Target band gap in crystals that contain magnesium

Search among 13 crystals that contain magnesium for a band gap of 2.049 eV (tolerance 0.100 eV). Each candidate run separately, PBEsol in VASP.

From earlier calculations, mean nearest-neighbour distance is already available for each candidate:

```
candidate,structure,mean nearest-neighbour distance (Å)
MgSe,wurtzite,2.57
CaMg2WO6,P2_1/c,1.97
YMg2,cubic Laves,3.17
Mg4CdO5,I-4m2,2.00
CaMgSi2O6,R-3,1.86
Mg2Zn2SiGeO8,Cm,1.78
Mg2Cd2TeSeS2,Pm,2.53
Mg3Zn3Se2S4,R3,2.37
Mg7Zn,P-6m2,3.07
MgZnCd2Te4,P222_1,2.72
MgZn8SnO10,P-4,1.99
KMgScN2,P-4m2,2.30
MgZn2Te3,Cmc2_1,2.65
```

For crystals that contain magnesium, earlier results give a trend: where the mean nearest-neighbour distance is larger, the band gap is mostly smaller. The choice of candidates follows this.

Run 1, Mg7Zn: band gap 0.000 eV. Below target, so smaller mean nearest-neighbour distance next: Mg3Zn3Se2S4, mean nearest-neighbour distance 2.37 Å, gives 2.083 eV. This is the crystal sought. Search closed.